We look for the biaxial strain in the (010) plane that brings the density of Zr2TiPdSi4 (Pm) to 5.65 g/cm³ (tolerance 0.02 g/cm³), calculating with PET-OMAD-S in UPET. Settings available for runs: -2.4, -1.2, 0, +1.2 and +2.4 %. Intermediate values are not covered.

Starting at 0 %, the result is 5.82 g/cm³.

The current result is too high, and stretching a crystal usually lowers its density. The search therefore moves to +2.4 % and obtains 5.65 g/cm³. This matches the target of 5.65 g/cm³ within tolerance. The search stops after two runs.